Among 14 films that contain barium, we look for an electron affinity of 3.39 eV, within 0.09 eV. One candidate at a time, PBE calculations in GPAW give the electron affinity.

The following table gives the band gap of the candidates, taken from earlier calculations.

```
candidate,crystal structure,film,band gap (eV)
BaCd2BiSb(11-20),P3m1,7.4 Å,0.26
BaClF(100),P4/nmm,11.1 Å,4.90
BaCa2F6(010),Immm,8.7 Å,5.07
Ba2YTaO6(110),Fm-3m,6.0 Å,2.15
BaHCl(100),P4/nmm,11.1 Å,3.46
BaCl2(010),Pnma,9.4 Å,5.06
BaSrH4(101),P4/mmm,10.6 Å,1.47
BaGa2As2(010),P2_1/c,10.1 Å,0.58
BaMgC2O6(11-20),R-3m,10.2 Å,3.85
BaFe2P2O8(100),P-1,8.1 Å,0.42
Ba2SO(11-20),P3m1,9.2 Å,2.14
BaSrS2(001),–,"12 Å, Ba at the surface",2.20
Ba2ZnMoO6(110),Fm-3m,11.6 Å,1.90
Ba3Zn2As4(010),C2/m,4.5 Å,0.41
```

Earlier results for films that contain barium show that those with a larger band gap mostly have a smaller electron affinity. We use this to guide the choice.

For Ba2SO(11-20), the first candidate, we get 1.74 eV.

The value falls short, and BaCd2BiSb(11-20) (band gap 0.26 eV, which is smaller) comes next, giving 3.41 eV.

This is the crystal we look for, and no further candidates are needed.